Minimum direct gap among crystals that contain cadmium

The target is a minimum direct gap of 3.63 eV, within 0.04 eV, among 8 crystals that contain cadmium. Each candidate is calculated in turn with vdW-DF-C09, using SIESTA. Structural relaxation preceded these calculations and was done with r2SCAN.

Known values of mean atomic mass for all candidates are listed below.

| candidate | mean atomic mass (u) |
|---|---|
| MgZnCdO3 (Cmc2_1) | 41.7 |
| MgCd3S4 (Pm) | 61.2 |
| Cd3Se2S (Cm) | 87.9 |
| In4CdP4Se (R3m) | 77.5 |
| Lu2CdS4 (spinel) | 84.4 |
| MgCdO2 (Pmmn) | 42.2 |
| Mg3Zn2CdO6 (Pm) | 34.3 |
| K6ZnCdH10 (I-42m) | 23.5 |

Among crystals that contain cadmium, a higher mean atomic mass has mostly gone with a smaller minimum direct gap in earlier results, and the search uses this to choose.

Starting with Lu2CdS4 gives 0.90 eV. Since the result falls short of the target, K6ZnCdH10 follows, its mean atomic mass being lower at 23.5 u. The result is 3.62 eV. That value meets the target of 3.63 eV, so this crystal is the one looked for.